At which pressure does the band gap of ScAl3N4 (Pm-3m) reach 2.097 eV, within 0.006 eV? revPBE calculations in FLEUR MaX-R8.1 answer this. The geometries used here were relaxed with PBE in an earlier step. No setting other than 0, 4, 8 and 12 GPa can be run.

Starting at 0 GPa, the value is 2.138 eV.

An extreme setting was tried first and returned a value above the target. The search continues on the one side left, with 8 GPa, which gives 2.080 eV.

A straight line through the two latest results meets the target near 5.7 GPa, so the next run uses 4 GPa and gives 2.109 eV.

The settings 4 GPa and 8 GPa are neighbours, and the target of 2.097 eV falls between their results. Neither is within tolerance. The best available is 4 GPa, with 2.109 eV. Interpolation between the two suggests about 5.7 GPa.